The task is to find, among 12 crystals that contain silver, a crystal whose effective electron mass is 0.474 mₑ to within 0.010 mₑ. I run PBEsol+D3 calculations in SIESTA 5.4.2 for one candidate after another. The table shows the band gap of the candidates, taken from earlier calculations.

| candidate | band gap (eV) |
|---|---|
| KAg2PS4 (I-42m) | 1.00 |
| CsKAgSbCl6 (F-43m) | 1.07 |
| Cs2AgSbCl6 (Fm-3m) | 1.10 |
| GaAg2BTeSe3 (P1) | 0.98 |
| K2AgSbCl6 (Fm-3m) | 1.03 |
| Ag2SiF6 (Fm-3m) | 2.23 |
| GaAg2BTe4 (I-4) | 0.97 |
| GaAg2BTe2Se2 (C2) | 0.96 |
| AlGaAg2O4 (P-3m1) | 1.07 |
| Al2AgAuS4 (I-4) | 1.55 |
| GaAg2BSe4 (I-4) | 1.08 |
| GaAgTe2 (I-42d) | 0.39 |

Among crystals that contain silver, a larger band gap mostly goes with a larger effective electron mass, as earlier results show. This tells me which candidate to try.

I start with K2AgSbCl6, whose effective electron mass comes out as 0.354 mₑ.

To bring the value up, I go to a crystal with a larger band gap: Al2AgAuS4 (1.55 eV). It gives 0.190 mₑ.

The rule of thumb fails for Al2AgAuS4: its result lies further from the target. So the band gap is only part of the picture, and I keep searching. Since the value is too low, I choose a crystal with a larger band gap, namely Ag2SiF6 at 2.23 eV. Its result is 0.468 mₑ.

So this is the crystal the search was after, and I stop here.